## Selecting a crystal from crystals that contain chlorine by its density

The task is to identify, among 12 crystals that contain chlorine, a crystal whose density equals 2.624 g/cm³ within 0.050 g/cm³. Calculations are performed with PBEsol in VASP for one candidate at a time.

The table below gives the known mean atomic mass of all candidates.

```
candidate       structure  mean atomic mass (u)
Rb2LuTlCl6         P4/mmm                  76.3
Rb2Ca2BrCl5          Cmmm                  50.8
Cs4Li2GaInCl12     I4/mmm                  57.8
Cs2RbCl3            P-3m1                  76.3
SrCl2               P-62m                  52.8
K6BrCl5              Cmmm                  41.0
RbKLiInCl6          F-43m                  45.9
La2Br3Cl3             P-3                  78.0
Na3BrCl2            P-3m1                  36.6
K2PbClF6            Fm-3m                  43.5
CsKCl2               R-3m                  60.7
K4I3Cl              Im-3m                  71.6
```

Earlier results for crystals that contain chlorine show that those with a higher mean atomic mass mostly also have a higher density, and this guides the choice of the next candidate.

As the first candidate we take K2PbClF6. Its density comes out at 3.456 g/cm³. This is too high, so the next candidate should have a lower mean atomic mass. We choose Na3BrCl2, whose mean atomic mass is 36.6 u, and obtain 2.619 g/cm³. The crystal therefore matches the target within the tolerance and is the one the search was looking for.